**Sn (diamond): biaxial strain in the (001) plane required for a target density**

For Sn (diamond), the biaxial strain in the (001) plane giving a density of 5.59 g/cm³ within 0.01 g/cm³ is sought by calculation (GFN1-xTB, tblite 0.8.0). Only the following settings are open for runs: 0, +1.5, +3 and +4.5 %.

Run 1, at 0 %, gives 5.72 g/cm³. So far the value is too high. The next run uses +1.5 %, chosen because stretching a crystal usually lowers its density. It gives 5.67 g/cm³. Straight-line estimate: +3.9 %. Next run at the nearest available setting, +4.5 %. Result 5.59 g/cm³. The target was 5.59 g/cm³, and this result is within tolerance. Done.